We searched 10 films that contain titanium for a net spin moment per atom of 0.10 μB (tolerance 0.01 μB), calculating one candidate after another with LDA in SIESTA. Before the calculations, the structures were relaxed using PBE. For each candidate, the density of states near the Fermi level from earlier calculations is as follows:

| candidate | crystal structure | film | DOS within 0.2 eV of the Fermi level (states/eV per atom) |
|---|---|---|---|
| Ti2CrN3(110) | I4/mmm | 4.2 Å | 0.430 |
| TiVO4(100) | I-4m2 | 7.5 Å | 0.456 |
| Ti2Nb4C3(10-10) | – | 8 Å, Ti at the surface | 0.993 |
| TiWCN(11-20) | P3m1 | 8.7 Å | 0.689 |
| TiFe2Mo(110) | P4/mmm | 4.2 Å | 0.938 |
| TiTaO4(010) | Cmmm | 10.2 Å | 0.521 |
| Ti2Ta3W5(010) | – | 12 Å, Ti at the surface | 1.162 |
| TiAlFe2(110) | – | 8 Å, Ti at the surface | 1.112 |
| TiPtSi2(010) | – | 7 Å, Ti at the surface | 0.739 |
| TiRuO4(010) | Cmmm | 10.0 Å | 0.637 |

Going by earlier results for films that contain titanium, candidates with a higher density of states near the Fermi level should mostly have a smaller net spin moment per atom, so the choice is made on that basis.

For Ti2Nb4C3(10-10), the first candidate, the net spin moment per atom is 0.00 μB. Below the target, hence a lower density of states near the Fermi level: TiPtSi2(010), with 0.739 states/eV per atom, gives 0.00 μB. The result is below the target, so we moved to TiTaO4(010), whose density of states near the Fermi level is lower at 0.521 states/eV per atom. It gives 0.10 μB. This is the crystal sought, so the search ends here.